## Search over thickness of a film with (010) faces for a given electron affinity of MgGeN2 (Pna2_1)

The question is which thickness of a film with (010) faces brings the electron affinity of MgGeN2 (Pna2_1) to 3.80 eV, with a tolerance of 0.01 eV. It is answered with LDA calculations in CP2K 2026.2. All structures had previously been relaxed with PBE. The available settings are limited to 6.7, 10, 13.3 and 16.6 Å.

Starting at 6.7 Å, the result is 3.86 eV. The first run used the setting at one end of the range. Its value was too high. Only settings on one side are left, so 13.3 Å is next. It gives 3.74 eV.

Since the results at 6.7 Å and 13.3 Å bracket the target, 10 Å is chosen next and gives 3.80 eV. This run is within the tolerance. No further settings are tried.